The aim is a density of 2.90 g/cm³ (tolerance 0.01 g/cm³) for Si7Ge (P-43m), to be reached by adjusting the biaxial strain in the (001) plane. All runs are carried out with VASP at the LDA level. No settings other than -3.6, -2.4, -1.2 and 0 % are available for runs.

The search is begun at 0 %, where 2.78 g/cm³ is found. The current value being too low, the next setting is taken on the side indicated by the fact that stretching a crystal usually lowers its density. At −2.4 %, 2.86 g/cm³ is found. The last two runs, joined by a straight line, put the target at roughly −3.6 %. The run is made at −3.6 %, the nearest available setting, and gives 2.90 g/cm³. The tolerance is met, and no further runs are needed. In all, three runs were made.